We want to find the strain along [1-100] under uniaxial stress at which NbMoCN (P3m1) has a density of 8.414 g/cm³, to within 0.006 g/cm³. The calculations use PBEsol in VASP. Calculations can be done at 0, +1, +2 and +3 % and at no other settings.

Starting at 0 %, we obtain 8.494 g/cm³.

The current value is too high. From physics, stretching a crystal usually lowers its density, so the search moves on to +1 %. The result is 8.456 g/cm³.

From a linear estimate, the target should lie near +2.1 %. The closest setting available is +2 %, giving 8.418 g/cm³.

This is within the tolerance, and no further runs are needed.